The task is to find the pressure at which TiCo2IrSi4 (Pm) has a lattice parameter a of 5.086 Å, within 0.007 Å. Each trial is a PBEsol calculation in GPAW 26.7.0. The settings at which a run can be made are 0, 4, 8, 12 and 16 GPa, and none besides.

We begin at 0 GPa and obtain 5.128 Å.

It is known that pressure usually shortens the lattice parameters. With the present result too high, that points us towards 4 GPa, and the calculation there gives 5.083 Å.

The value is now close enough to 5.086 Å, and no further runs are needed.

Interpolated between the runs, the setting for exactly 5.086 Å comes out at about 3.73 GPa.